Here we search for the share of W replaced by Mo at which the formation energy of VW3S8 (Pmm2) equals -1.0334 eV/atom to within 0.0030 eV/atom, using r2SCAN+D3(BJ) in VASP. The workflow supports runs at 0, 33.3, 66.7 and 100 % and at no other settings.

The first run, at 33.3 %, gives -1.0172 eV/atom. That is too high, and one run does not tell us which way to go, so we try a second run at 100 %. It gives -1.0508 eV/atom. The linear estimate from the last two runs is about 65 %. The nearest setting we can use is 66.7 %, and it gives -1.0336 eV/atom. We have our answer: 66.7 %, with a result of -1.0336 eV/atom. That took three runs.